Which of 12 crystals of three elements has a mean nearest-neighbour distance of 2.7095 Å, within 0.0500 Å? The mean nearest-neighbour distance is calculated for one candidate at a time, with PET-MAD-S 1.6 in UPET 0.3.1. We already have the mean atomic mass for all candidates:

| candidate | mean atomic mass (u) |
|---|---|
| In5As2P3 (C2) | 81.69 |
| Zn2TeS (P3m1) | 72.60 |
| TaSi4C5 (P3m1) | 35.33 |
| GeSn4Te5 (R-3m) | 118.55 |
| Zn3Te2S (C222) | 80.57 |
| Hg3Te2S (P3m1) | 148.17 |
| Ba3SeS2 (P-6m2) | 92.51 |
| In3NiAg (P3m1) | 102.20 |
| PdPtGe (Amm2) | 124.71 |
| VMoC (I-4m2) | 52.97 |
| MgSc2Se4 (spinel) | 61.44 |
| TiZn2Pd (Heusler) | 71.26 |

A rule from earlier results applies to crystals of three elements. Those with a higher mean atomic mass mostly have a larger mean nearest-neighbour distance. So the mean atomic mass guides the choice.

We start with Zn3Te2S. The result is 2.4708 Å.

That is too low. So a crystal with a higher mean atomic mass comes next: In3NiAg, whose mean atomic mass is 102.20 u. It gives 2.7123 Å.

This is within the tolerance. It is the crystal we were looking for.